The question was which of 9 crystals of two elements has a mean nearest-neighbour distance of 2.4157 Å, within 0.0300 Å. The mean nearest-neighbour distance had to be calculated with SevenNet-0 in SevenNet 0.13.0 for one candidate at a time. Below is the mean atomic mass of every candidate, which did not need to be calculated:

| candidate | mean atomic mass (u) |
|---|---|
| CrBe12 (I4/mmm) | 12.3 |
| Zn2Al3 (C2/m) | 42.3 |
| GdNi2 (cubic Laves) | 91.5 |
| MnN (rock salt) | 34.5 |
| V5Ir (Cmmm) | 74.5 |
| In2Cd (antifluorite) | 114.0 |
| CoSe2 (Pa-3) | 72.3 |
| LiF (CsCl type) | 13.0 |
| AlP (R-3m) | 29.0 |

Among crystals of two elements, a higher mean atomic mass has mostly gone together with a larger mean nearest-neighbour distance in earlier results, and this guided the search. I began with GdNi2, whose mean nearest-neighbour distance came out as 2.6900 Å. As the value was too high, I moved to CoSe2, whose mean atomic mass of 72.3 u is lower. It gave 2.4271 Å. This is the crystal sought. The search took two runs in total.